# Matching a target density of states near the Fermi level within films that contain yttrium

Among 13 films that contain yttrium, we look for a density of states near the Fermi level of 0.771 states/eV per atom within 0.080 states/eV per atom, running PBEsol calculations in Quantum ESPRESSO 7.5 for one candidate at a time.

For each candidate, the mean nearest-neighbour distance is already known from earlier calculations:

```
candidate         crystal structure                     film  mean nearest-neighbour distance (Å)
YNiSi3(100)                    Cmmm                    7.8 Å                               2.3946
YP(001)                   rock salt                   22.4 Å                               2.7779
YSc5N6(010)                    Cmmm                   20.4 Å                               2.2111
YAl3Ni(010)                    Pnma                    4.0 Å                               2.4919
YZr(0001)                         –  11 Å, Zr at the surface                               3.1839
Y3Au2(100)                        –   8 Å, Au at the surface                               2.9040
YSn3(111)                Cu3Au type                    5.4 Å                               3.2020
La2Y(10-10)                       –   10 Å, Y at the surface                               3.4627
YNi(010)                       Pnma                    8.1 Å                               2.5410
YCo2Ge2(100)                 I4/mmm                    5.9 Å                               2.4014
YMgRu(010)                     Cmcm                    9.1 Å                               2.7490
YTaBe2Si2(11-20)              P-3m1                    7.4 Å                               2.3490
Y3Si2I(11-20)                 P-3m1                    8.3 Å                               2.8031
```

Earlier results for films that contain yttrium show that those with a larger mean nearest-neighbour distance mostly have a higher density of states near the Fermi level, and this guides the choice. First we calculate YSc5N6(010) and obtain 0.022 states/eV per atom. Too low. We therefore turn to YMgRu(010), whose mean nearest-neighbour distance is larger at 2.7490 Å, and obtain 1.052 states/eV per atom. A linear estimate from the last two results suggests a mean nearest-neighbour distance of roughly 2.6023 Å. The closest remaining candidate is YNi(010), with 2.5410 Å, whose calculation yielded 0.747 states/eV per atom. This is the crystal in question, and the search ends after three runs.